The task in this entry is to find the share of Hf replaced by Zr at which the lattice parameter b of HfSe3 (P2_1/m) comes to 3.7339 Å, with a tolerance of 0.0020 Å. I use HSE06+D3 in VASP 6.6.1. Calculations can be done at 0, 25, 50, 75 and 100 % and at no other settings.

The first run, at 50 %, gives 3.7280 Å. This lies too low, but from one point I cannot tell which way the setting should move. A second run at 0 % gives 3.7088 Å. A straight line through the last two runs reaches the target at about 65 %. The nearest setting available is 75 %, which gives 3.7372 Å. Since the settings 50 % and 75 % are adjacent and bracket 3.7339 Å without either coming within the tolerance, no setting satisfies the target. I take 75 %, with 3.7372 Å, as the closest result. Linear interpolation between the two suggests about 66 %.